Which of 11 crystals of three elements has a reflectance at 589 nm of 61.0 %, within 2.0 %? The reflectance at 589 nm is calculated for one candidate at a time, with r2SCAN in VASP. Earlier calculations give the band gap for every candidate, as shown in the table.

```
candidate	band gap (eV)
CaMoO3 (I4/mcm)	0.0
MnNi6Sn (P4/mmm)	0.0
Ta2ZnO6 (P4_2/mnm)	3.4
Ca4H7F (P-43m)	1.5
SrSiO3 (cubic perovskite)	3.7
ZnCuO2 (P3m1)	0.0
AlCuS2 (P6_3/mmc)	1.8
Mg3ZnS4 (P-43m)	3.6
LaAlO3 (R-3c)	4.4
CdHg3S4 (Pm-3m)	0.0
Be4SO3 (Imma)	4.8
```

Earlier results indicate that, for crystals of three elements, the reflectance at 589 nm is mostly lower where the band gap is larger. The choice of candidates follows this pattern.

The search begins with Be4SO3. Its reflectance at 589 nm is 9.9 %. Too low. A smaller band gap should help, so MnNi6Sn (0.0 eV) comes next and yields 62.1 %. This crystal is the one that was looked for, and the search ends here.